## Search over biaxial strain in the (100) plane for a specified volume per atom of Mg2VGaP4 (I-4)

For Mg2VGaP4 (I-4), the biaxial strain in the (100) plane is sought at which the volume per atom equals 22.050 Å³ to within 0.020 Å³. The volume per atom is calculated with PBEsol using the unnamed code. Only the settings -1, 0, +1 and +2 % were available for the calculations.

The series began at 0 %, with a result of 21.789 Å³.

Given that stretching a crystal usually gives it more volume, a value that is too low indicates on which side the next setting should lie. Accordingly, +2 % was chosen and gave 22.045 Å³.

The target is thus met within the tolerance, and the search concludes.